Search over thickness of a film with (11-20) faces for a prescribed surface energy of HfWN2 (P-6m2)

This section describes a search for the thickness of a film with (11-20) faces at which the calculated surface energy of HfWN2 (P-6m2) equals 1.149 J/m² within 0.010 J/m². All runs used MACE-MPA-0 as implemented in MACE 0.3.16. Runs are available at 4.4, 5.9, 7.4 and 8.8 Å and at no other settings.

We began at 7.4 Å, which yields 1.181 J/m². This is too high, and since a single run does not indicate which direction to take, a second run was performed at 5.9 Å. It gives 1.188 J/m². The previous step increased the deviation from the target. The next setting, 8.8 Å, lies on the opposite side and gives 1.146 J/m². This meets the target within the tolerance, and the search is therefore complete.

The following table gives every run mentioned above, in the sequence in which the runs were carried out.

```
thickness (Å)  surface energy (J/m²)
7.4                            1.181
5.9                            1.188
8.8                            1.146
```